Calculations with PET-OMAD-S in UPET are used to determine the pressure at which the lattice parameter c of BaZrAl2O6 (R32) comes to 13.01 Å, within a tolerance of 0.01 Å. Runs can be made at 0, 1.5, 3 and 4.5 GPa, but not at values in between or beyond these.

Starting at 1.5 GPa, we obtain 13.06 Å. The result up to this point is too high. It is known that pressure usually shortens the lattice parameters, so the setting has to be shifted accordingly, and with 4.5 GPa the calculation gives 12.96 Å. Drawing a straight line through the two latest results, we expect the target near 3.0 GPa. We therefore run at 3 GPa, the closest setting available, and obtain 13.01 Å. Since this is within the tolerance, no further runs are needed, and the search ends after three runs.